Using VASP with r2SCAN, we search for the pressure that brings the effective hole mass of Ga2InBN4 (P3m1) to 0.53 mₑ within 0.01 mₑ. Calculations are available only at 0, 4, 8 and 12 GPa.

The run at 0 GPa returns 0.49 mₑ. The opening run at an extreme setting came out too low, which leaves settings on one side only. At 4 GPa, the value is 0.53 mₑ. The result lies within tolerance, so the search stops after two runs.